At what pressure does the maximum zone-centre phonon frequency without LO shift of HfCo2 (cubic Laves) reach 370.2 cm⁻¹, within 2.0 cm⁻¹? Calculations with PET-OMAD-S in UPET answer the question. Runs were possible at a fixed set of values, namely 0, 3, 6, 9 and 12 GPa.

The first run, at 0 GPa, gives 323.4 cm⁻¹. The first result, from an end of the range, was too low. All remaining settings lie on one side of it. The next choice is 6 GPa. That run returns 346.6 cm⁻¹.

A linear estimate from the last two runs puts the target near 12.1 GPa. We run at 12 GPa, the nearest setting. The result is 371.3 cm⁻¹. That is within the tolerance, so the search ends here.

The table below lists every run described above, in the order in which it was made.

| pressure (GPa) | max. phonon at Γ, no LO shift (cm⁻¹) |
|---|---|
| 0 | 323.4 |
| 6 | 346.6 |
| 12 | 371.3 |